# Biaxial strain in the (0001) plane required for a given mean nearest-neighbour distance of SiGe (P3m1)

Calculations with PET-OMAD-S in UPET 0.3.1 are used to find the biaxial strain in the (0001) plane that gives SiGe (P3m1) a mean nearest-neighbour distance of 2.385 Å, with a tolerance of 0.001 Å. Runs are available at -0.75, 0, +0.75 and +1.5 % and at no intermediate or further settings.

The first calculation is done at -0.75 % and gives 2.372 Å. The result so far is too low. Since stretching a crystal usually moves its atoms apart, the next run used 0 %, which gave 2.379 Å. A straight line through the last two runs reaches the target at about +0.64 %. The nearest available setting is +0.75 %, which gives 2.384 Å. This is within the tolerance, so the search ends after three runs.